### Search for a target Young's modulus among crystals of space group Cm

The aim is a crystal among 11 crystals of space group Cm whose Young's modulus is 150.8 GPa, within 5.0 GPa. The Young's modulus is obtained with SevenNet-0+D3(BJ) in SevenNet for one candidate after another.

The following values of formation energy come from earlier calculations on the candidates.

| candidate | formation energy (eV/atom) |
|---|---|
| Li3PSe3S | -0.829 |
| Al2GaB3N6 | -0.957 |
| Sc2SiGeO7 | -2.954 |
| Bi4TeSe5 | -0.391 |
| TaNbGa2O8 | -2.394 |
| Sc2Sb2Te3Se3 | -0.806 |
| Y2SiGeO7 | -3.007 |
| La2SiGeO7 | -2.976 |
| Bi2TeSe2 | -0.367 |
| AlGaS3 | -0.934 |
| Sc2TiSiO7 | -3.308 |

For crystals of space group Cm, earlier results link the formation energy to the Young's modulus: where the formation energy is higher, the Young's modulus is mostly lower. The choice of candidates follows this.

The search starts with Bi2TeSe2, which gives 32.9 GPa.

This is too low, so a crystal with a lower formation energy is next: TaNbGa2O8, at -2.394 eV/atom. It gives 154.5 GPa.

This is the crystal that was looked for, and the search ends.